**Finding a crystal with a target substitution energy among point defects in crystals that contain tungsten**

The task is to find, among 13 point defects in crystals that contain tungsten, a crystal with a substitution energy of 1.9 eV within 0.2 eV. We calculate one candidate after another with PBE+D3(BJ), using VASP. From earlier calculations, I already know the change in volume per atom of every candidate:

| candidate | crystal structure | defect | change in volume (%) |
|---|---|---|---|
| WMo3Se8 | Pmm2 | Fe-doped, cell of 24 atoms | -0.26 |
| TaWSe3S | P3m1 | Bi-doped, cell of 24 atoms | 4.40 |
| WMoTe2Se2 | P3m1 | I-doped, cell of 24 atoms | 1.18 |
| W4TeS7 | P3m1 | Br-doped, cell of 36 atoms | 1.03 |
| NbWSe2S2 | P3m1 | Sb-doped, cell of 24 atoms | 2.80 |
| WMo3S8 | Pmm2 | Bi-doped, cell of 24 atoms | 5.15 |
| W2TeS3 | Pmn2_1 | Br-doped, cell of 24 atoms | -1.43 |
| NbW2MoSe8 | Pmm2 | Sb-doped, cell of 24 atoms | 4.49 |
| W3MoTe4Se4 | P3m1 | P-doped, cell of 36 atoms | -1.05 |
| NbWSeS3 | P3m1 | Ta-doped, cell of 24 atoms | 1.22 |
| WMo3Te4Se4 | P3m1 | I-doped, cell of 36 atoms | -0.03 |
| W3MoS8 | Pmm2 | P-doped, cell of 24 atoms | -0.85 |
| WMoP2Cl2 | P3m1 | O-doped, cell of 24 atoms | -1.20 |

To choose the next candidate, I rely on earlier results for point defects in crystals that contain tungsten: those with a larger change in volume per atom mostly have a higher substitution energy.

Our first calculation treats Br-doped W2TeS3 and gives a substitution energy of 0.5 eV. Since the last value is too low, the next candidate is Fe-doped WMo3Se8, with a larger change in volume per atom of -0.26 %. We obtain 2.3 eV. A linear estimate from the last two results points to a change in volume per atom of about -0.52 %. P-doped W3MoS8 comes closest among those left, with -0.85 %, and gives 1.8 eV. The search stops here, after three runs, because this crystal meets the target closely enough.